We search for the strain along [001] under uniaxial stress at which the volume per atom of GeSnSb2Te5 (Cm) reaches 33.05 Å³ within 0.04 Å³, computing each run with r2SCAN in VASP 6.6.1. Runs are possible only at -1, 0, +1 and +2 %, and the search therefore stays within this set.

Starting at +2 %, we find 33.60 Å³.

The current value is too high. Since stretching a crystal usually gives it more volume, the search moves to 0 %, which gives 33.04 Å³.

With this result inside the tolerance around the target of 33.05 Å³, the search concludes after two runs.